We sought the share of Al replaced by Cd at which the lattice parameter a of Al4GaAs5 (Cm) reaches 13.314 Å, within 0.010 Å, using PET-OMAD-S calculations in UPET. Runs are available at 0, 8.33, 12.5 and 25 % and at no other settings.

The first run, at 25 %, gives 13.564 Å. Since the first run was made at an extreme setting and the value obtained was too high, the remaining settings all lie on one side. Of these, 12.5 % is the next, and it gives 13.418 Å. A linear estimate based on the last two points places the target near 3.6 %. We therefore ran at 0 %, the closest setting available, and obtained 13.314 Å. As this falls within the tolerance, the search stops, having taken three runs in total.